Selecting from films that contain sulfur by electron affinity

Which of 11 films that contain sulfur has an electron affinity of 4.00 eV, within 0.08 eV? The electron affinity is calculated with PBEsol in GPAW 26.7.0, one candidate at a time. The band gap of the candidates, taken from earlier calculations, is listed below.

```
candidate         crystal structure                    film  band gap (eV)
BaS(110)                  rock salt                   6.7 Å           1.13
MgZn2CdS4(11-20)               P3m1                   3.9 Å           2.89
BPS4(100)                       I-4                  13.2 Å           2.18
Zn2CdSeS2(100)                 Imm2                   3.9 Å           2.31
ZrGeSO3(001)                      –  10 Å, S at the surface           1.11
MgCdTeS(11-20)                  R3m                   8.6 Å           1.82
Zn2SO(110)                   P4/mmm                   9.5 Å           0.56
AlTlSeS(11-20)                  R3m                   3.7 Å           1.71
TlS(100)                     I4/mcm                   3.8 Å           0.98
Cd2SeS(11-20)                   R3m                   4.2 Å           1.98
Na3LiS4(11-20)                P-6m2                   6.5 Å           1.16
```

Among films that contain sulfur, a larger band gap mostly goes with lower values of electron affinity, according to earlier results. The search uses this.

1. Calculated first, ZrGeSO3(001) gives 4.92 eV.
2. The value is too high, so Cd2SeS(11-20) is tried next for its larger band gap of 1.98 eV. It gives 3.84 eV.
3. A linear estimate from the last two results points to a band gap of about 1.85 eV. The nearest remaining candidate is MgCdTeS(11-20), at 1.82 eV, which gives 3.99 eV.

This is the crystal that was looked for, and the search ends.